This page follows a search among 10 films with (010) faces for a minimum direct gap of 2.361 eV, within 0.080 eV. Each candidate gets its own PBEsol calculation in VASP. We start from the mean nearest-neighbour distance of each candidate, which earlier calculations provide. These values appear in the table below.

<table>
<tr><th>candidate</th><th>crystal structure</th><th>film</th><th>mean nearest-neighbour distance (Å)</th></tr>
<tr><td>Al5InAs6(010)</td><td>Cm</td><td>12.2 Å</td><td>2.4591</td></tr>
<tr><td>LaYO3(010)</td><td>P2_1/m</td><td>5.6 Å</td><td>2.1914</td></tr>
<tr><td>AlGa2InP4(010)</td><td>Cm</td><td>5.9 Å</td><td>2.3532</td></tr>
<tr><td>AlIn2Sb2As(010)</td><td>Imm2</td><td>13.3 Å</td><td>2.6259</td></tr>
<tr><td>MgPbS2(010)</td><td>Pmmn</td><td>11.4 Å</td><td>2.6092</td></tr>
<tr><td>SiGeO4(010)</td><td>P2_1/c</td><td>8.6 Å</td><td>1.7675</td></tr>
<tr><td>Zn5SeS4(010)</td><td>Cm</td><td>7.7 Å</td><td>2.2809</td></tr>
<tr><td>Li2TaNbO6(010)</td><td>Amm2</td><td>9.8 Å</td><td>1.8839</td></tr>
<tr><td>In3As2P(010)</td><td>Imm2</td><td>6.4 Å</td><td>2.5854</td></tr>
<tr><td>Cd3Se2S(010)</td><td>Cmc2_1</td><td>11.0 Å</td><td>2.5295</td></tr>
</table>

Among films with (010) faces, a larger mean nearest-neighbour distance mostly goes with a smaller minimum direct gap, according to earlier results. This guides which candidate we try. The first candidate is AlGa2InP4(010), and its minimum direct gap comes out as 1.110 eV. The value falls short, and Li2TaNbO6(010) (mean nearest-neighbour distance 1.8839 Å, which is smaller) comes next, giving 3.075 eV. We need a lower result, so we take LaYO3(010), with a larger mean nearest-neighbour distance of 2.1914 Å. The calculation gives 2.708 eV. Since the value is too high, we try Zn5SeS4(010), which has a larger mean nearest-neighbour distance (2.2809 Å). It gives 2.350 eV. This crystal matches the target of 2.361 eV, and the search ends.